# A target minimum direct gap among crystals that contain aluminium

The task: find one of 9 crystals that contain aluminium whose minimum direct gap is 0.69 eV, within 0.10 eV. We calculate candidates one by one with AM05 in Quantum ESPRESSO. Before these calculations we relax all structures with PBE. The table gives the known mean atomic mass of each candidate.

```
candidate  structure  mean atomic mass (u)
Al2GaBN4          Pm                 23.82
Al2GaN3         P3m1                 27.62
Lu2ScAlO6         R3                 51.79
Sc2AlBiO6        R32                 42.19
Al2GaP3         P3m1                 36.10
AlIn2AsP2       P3m1                 65.58
Ba2NbAlO6     P4/mmm                 49.05
Al2GaAs3        P3m1                 58.08
Al2InSb3        P3m1                 89.01
```

We draw on earlier results for crystals that contain aluminium. In these, a higher mean atomic mass mostly means a smaller minimum direct gap. That steers the choice.

The first candidate is Al2GaN3. Its minimum direct gap comes out as 2.72 eV.

Above the target. Next comes Lu2ScAlO6, with a higher mean atomic mass of 51.79 u. It gives 4.78 eV.

Here the guide does not hold. Lu2ScAlO6 moves away from the target, so the mean atomic mass is not the whole story. We go on. We need a lower value, so we move to a higher mean atomic mass. Al2InSb3 has 89.01 u and gives 0.41 eV.

Too low. AlIn2AsP2 has a lower mean atomic mass, 65.58 u. Its result is 0.75 eV.

Target met: AlIn2AsP2 yields 0.75 eV. This takes four runs.